Which of the titanium-doped crystals that contain carbon has the wanted substitution energy

Candidates are 12 titanium-doped crystals that contain carbon. Want substitution energy at -1.118 eV, within 0.060 eV. SevenNet-l3i5 in SevenNet, one at a time. Known from earlier runs: the distance to the site's neighbours of each candidate. See the table.

| candidate | crystal structure | defect | mean distance to neighbours (Å) |
|---|---|---|---|
| Hf5NbCN5 | P3m1 | Ti-doped, cell of 36 atoms | 2.291 |
| HfNbCN | R3m | Ti-doped, cell of 28 atoms | 2.224 |
| ZrHf2C3 | P-3m1 | Ti-doped, cell of 24 atoms | 2.283 |
| HfTa2C3 | P-3m1 | Ti-doped, cell of 24 atoms | 2.255 |
| TaMoCN | P3m1 | Ti-doped, cell of 32 atoms | 2.221 |
| Hf3TaC2N2 | R-3m | Ti-doped, cell of 32 atoms | 2.253 |
| ZrTa4C5 | C2/m | Ti-doped, cell of 30 atoms | 2.237 |
| TaVC2 | R-3m | Ti-doped, cell of 28 atoms | 2.168 |
| NbC | I4/mmm | Ti-doped, −0.8% biaxial strain in the (001) plane, cell of 32 atoms | 2.193 |
| TaNb2C3 | P2/m | Ti-doped, cell of 24 atoms | 2.221 |
| Zr3HfC4 | Pm-3m | Ti-doped, cell of 32 atoms | 2.280 |
| NbW2CN2 | P3m1 | Ti-doped, cell of 24 atoms | 2.263 |

We pick using a trend seen before in titanium-doped crystals that contain carbon. Those with a larger distance to the site's neighbours mostly have a higher substitution energy. The trend is not assumed beyond titanium-doped crystals that contain carbon. Started with Ti-doped TaMoCN. Got -1.226 eV. Under target, so larger distance to the site's neighbours next. Candidate Ti-doped HfNbCN, distance to the site's neighbours 2.224 Å. Result: -1.171 eV. This crystal is the one we wanted. Search done after two runs.